This section finds the strain along [110] under uniaxial stress that gives Sr2TiSnO6 (Fm-3m) a density of 5.79 g/cm³. The tolerance is 0.01 g/cm³. PBEsol calculations in VASP are used. The available settings are -1.2, 0, +1.2 and +2.4 %. No other settings can be run.

We start at 0 %. The result is 5.76 g/cm³. So far the value is too low. We know that stretching a crystal usually lowers its density. The search therefore moves to −1.2 % and obtains 5.80 g/cm³. This value is within the tolerance of the target. The search took two runs in total. For exactly 5.79 g/cm³, interpolation between runs gives a setting of about −0.90 %.